**Identification of a crystal with a given effective hole mass among crystals that contain nitrogen**

It was to be determined which of 9 crystals that contain nitrogen has an effective hole mass of 0.31 mₑ within 0.04 mₑ. Candidates were calculated one after the other using SIESTA 5.4.2 at the WC level. The calculations were based on structures relaxed in advance with PBEsol.

The band gap of each candidate is known from earlier calculations and is listed below.

```
candidate  structure  band gap (eV)
Y2ScInN4         R3m          0.759
ScB4N5           R3m          1.340
Sc2GaN3       I4/mmm          0.327
YSc3InN5         R3m          0.460
BN          wurtzite          5.136
AlB4N5           R3m          2.573
Y2GaN3          P3m1          0.979
Ga2CdGeN4        I-4          0.951
MgSiN2        Pna2_1          4.150
```

Since, for crystals that contain nitrogen, a larger band gap has mostly been accompanied by a larger effective hole mass in earlier results, candidates are chosen with this in view.

The search was started with Y2ScInN4. Its effective hole mass was found to be 0.42 mₑ. Since the last result was too high, a candidate with a smaller band gap was taken. For YSc3InN5 (0.460 eV), 0.40 mₑ was obtained. The value exceeds the target. Accordingly, Sc2GaN3, whose band gap is smaller at 0.327 eV, was calculated next and yielded 0.34 mₑ. The target of 0.31 mₑ is thus met within the tolerance, and the search is concluded after three runs.